Search among crystals of space group P4/mmm that contain oxygen for a given elastic constant C11

This entry seeks a crystal with an elastic constant C11 of 336.37 GPa, within 9.00 GPa, among 8 crystals of space group P4/mmm that contain oxygen. Each candidate is calculated in turn with HSE06, using the unnamed code. Values of the formation energy from earlier calculations are given for each candidate in the table below.

```
candidate  formation energy (eV/atom)
Ca2Ti2O5                       -2.970
Sr6SiGeO2                      -1.397
Ca6SiGeO2                      -1.553
SrYFe2O5                       -2.462
Sr2Ti2O5                       -2.992
Ba6SiGeO2                      -1.296
InSb2BrO4                      -1.279
CaYFe2O5                       -2.401
```

Earlier results for crystals of space group P4/mmm that contain oxygen show that those with a higher formation energy mostly have a lower elastic constant C11. This guides the choice of candidate.

The first candidate is Sr6SiGeO2, with an elastic constant C11 of 107.89 GPa.

The result falls short of the target. The next candidate is therefore Sr2Ti2O5, whose formation energy is lower at -2.992 eV/atom, and it yields 334.33 GPa.

This crystal meets the target within the tolerance and is the one sought, found after two runs.